The task is to find the biaxial strain in the (010) plane at which Nb2W5 (C2/m) has a volume per atom of 16.041 Å³, within 0.010 Å³. The runs use PBEsol in VASP. Runs can be made only at -1.5, -1, -0.5 and 0 %. Settings in between cannot be run.

A first calculation at −1 % yields 15.948 Å³.

Because stretching a crystal usually gives it more volume and the current value is too low, the next setting to try is 0 %. This yields 16.124 Å³.

Draw a straight line through the last two results. It meets the target at roughly −0.47 %. Next run: −0.5 %, giving 16.037 Å³.

The run at −0.5 % gives 16.037 Å³. This meets the target of 16.041 Å³. The search took three runs.

The runs described so far are listed below in order.

```
strain (%)  volume per atom (Å³)
−1                        15.948
0                         16.124
−0.5                      16.037
```